**Screening crystals of space group Imma by density**

This exercise looks for a density of 6.91 g/cm³, within 0.10 g/cm³, among 11 crystals of space group Imma. Candidates are run one after the other with r2SCAN+rVV10 in the unnamed plane-wave code.

The mean atomic mass needs no new calculation. Its values for all candidates are:

```
candidate  mean atomic mass (u)
PtSnS4                    73.67
Ge2SnN4                   45.71
LaYI2O2                   85.60
LiWBiO6                   55.08
MgAlGaO4                  26.43
CrAlCdS4                  45.66
PtSnSe4                  104.95
LiBiTeO6                  48.83
ZnAlInO4                  38.74
Ca3GeS                    44.98
ScZnAlO4                  28.76
```

For crystals of space group Imma, earlier results link a higher mean atomic mass to a higher density in most cases. The choice of candidates follows this rule.

Starting with ZnAlInO4, we get 5.86 g/cm³. The result falls short of the target. We pick a crystal with a higher mean atomic mass, LiWBiO6 at 55.08 u, and obtain 5.82 g/cm³. The rule of thumb fails for LiWBiO6, whose result moved away from the target. Since the mean atomic mass is not the only factor, we keep searching. Since the value is below the target, the next choice is PtSnS4, whose mean atomic mass is higher at 73.67 u. The result is 5.62 g/cm³. PtSnS4 does not follow the rule of thumb: its result lies further from the target. Other factors besides the mean atomic mass matter, so we continue. We need a higher value and therefore a higher mean atomic mass. The next candidate, PtSnSe4 (104.95 u), yields 7.00 g/cm³. The result matches the target of 6.91 g/cm³, so this is the crystal sought. The search ends after four runs.